We want to know the biaxial strain in the (001) plane at which CoNi3Pt2Si6 (P4mm) has a density of 8.754 g/cm³, to within 0.010 g/cm³. The runs below were done with PBEsol in CP2K 2026.2. Keep in mind that runs exist for -1, -0.5, 0, +0.5 and +1 % only.

We start at 0 %, which gives 8.808 g/cm³. At this point the result is too high. It is known that stretching a crystal usually lowers its density. The search therefore continues with +0.5 %, and the value becomes 8.748 g/cm³.

The result lies within the tolerance, and no further runs are needed. Interpolation between the runs places an exact 8.754 g/cm³ at about +0.450 %.